Finding the strain along [100] under uniaxial stress that gives CaHfAl2O6 (Imm2) the wanted density

The task is to find out at which strain along [100] under uniaxial stress the density of CaHfAl2O6 (Imm2) equals 6.10 g/cm³, within 0.01 g/cm³, using calculations with PBEsol in VASP. We can only run the calculations at the following settings: -1.2, 0, +1.2 and +2.4 %. Values in between are not available.

The first run, at -1.2 %, gives 6.24 g/cm³.
The value so far is too high. Since stretching a crystal usually lowers its density, the next run uses 0 %, and it gives 6.19 g/cm³.
A straight line through the last two runs reaches the target at about +2.2 %. The nearest setting available is +2.4 %, and it gives 6.10 g/cm³.
Good, that lies within the tolerance of the target value. The search ends here.